We want the volume per atom of Cs2NaCoF6 (Fm-3m) to come to 16.119 Å³, within 0.006 Å³, by changing the strain along [111] under uniaxial stress. Calculations with PBEsol in GPAW show when it does. Only the settings -1.5, -1, -0.5 and 0 % are available for runs.

At 0 %, the first result is 16.194 Å³. The current value is too high. Since stretching a crystal usually gives it more volume, we choose -0.5 %, and the result is 16.157 Å³. Draw a straight line through the last two results: it hits the target near -1.01 %. The nearest setting we can use is -1 %, and it gives 16.119 Å³. That is close enough to the target of 16.119 Å³, and we are done after three runs.